### Among films that contain phosphorus: which crystal has the surface energy we need

The task: among 8 films that contain phosphorus, find one whose surface energy is 0.489 J/m², within 0.080 J/m². We run PBE in GPAW 26.7.0 for one crystal at a time.

Here is the mean nearest-neighbour distance of each candidate, as found in earlier calculations.

| candidate | crystal structure | film | mean nearest-neighbour distance (Å) |
|---|---|---|---|
| Nb2AsP(100) | Imm2 | 10.2 Å | 2.51 |
| YPbPS(110) | P4/mmm | 8.7 Å | 2.83 |
| AlP(110) | zinc blende | 5.8 Å | 2.36 |
| In2AsP(11-20) | P3m1 | 6.4 Å | 2.58 |
| K3P(0001) | P6_3/mmc | 10.1 Å | 3.36 |
| B2PN(11-20) | R3m | 4.4 Å | 1.62 |
| Na3P(0001) | P6_3/mmc | 17.7 Å | 2.90 |
| NbVP2(010) | Imm2 | 8.2 Å | 2.42 |

Earlier results give us a rule of thumb for films that contain phosphorus. When the mean nearest-neighbour distance is larger, the surface energy is mostly lower. This guides which candidate we try.

We start with Nb2AsP(100). The result is 2.359 J/m².

This is too high, so we go to a crystal with a larger mean nearest-neighbour distance. That is Na3P(0001), with 2.90 Å. Its result is 0.324 J/m².

The linear estimate from the last two results is a mean nearest-neighbour distance of about 2.87 Å. YPbPS(110), at 2.83 Å, is the nearest one left. Its result is 0.455 J/m².

So the search ends here, after three runs. This is the crystal we wanted.